## Search for a target maximum zone-centre phonon frequency without LO shift among crystals of four elements

The question is which of 14 crystals of four elements has a maximum zone-centre phonon frequency without LO shift within 20 cm⁻¹ of 300 cm⁻¹. SevenNet-l3i5 calculations in SevenNet are done for one candidate at a time. The table below lists the bulk modulus of each candidate, taken from earlier calculations.

```
candidate          bulk modulus (GPa)
Zr4CoPt3Si4 (Pm)               177.62
ScAl2GaN4 (P-42m)              158.50
LaAlPbO4 (I4mm)                139.25
In2Cu2SeS3 (C2)                 61.72
Al2GaInS6 (R3)                  88.00
Sr2BiSbO6 (C2/m)               123.34
Zr2Hf3NO4 (R3m)                267.55
Zn4Te2SeS (Cm)                  53.24
ScTaSiGe (Pmc2_1)              149.22
NiCuAg2Sn4 (C2/m)               62.72
Si2Ge3Sn2C (Cmm2)               68.89
ZrTiCo2O6 (R3)                 153.84
TaNb2CN2 (I4mm)                276.95
ZrSi2PbO8 (Pmmm)               175.53
```

The choice was guided by earlier results for crystals of four elements, in which a higher bulk modulus mostly comes with a higher maximum zone-centre phonon frequency without LO shift.

1. The first candidate is Al2GaInS6, with a maximum zone-centre phonon frequency without LO shift of 359 cm⁻¹.
2. The result is too high, so a crystal with a lower bulk modulus is chosen next: Si2Ge3Sn2C, with 68.89 GPa. It gives 729 cm⁻¹.
3. For Si2Ge3Sn2C, the result moved away from the target despite the rule of thumb. This indicates that bulk modulus alone is not decisive. Because the result is too high, Zn4Te2SeS is calculated next, as its bulk modulus of 53.24 GPa is lower. It gives 272 cm⁻¹.
4. A straight line through the last two results puts the target at a bulk modulus of about 54.20 GPa. Of the crystals left, In2Cu2SeS3 comes nearest, at 61.72 GPa, and gives 294 cm⁻¹.

The result matches the target of 300 cm⁻¹, so this is the crystal sought. The search took four runs.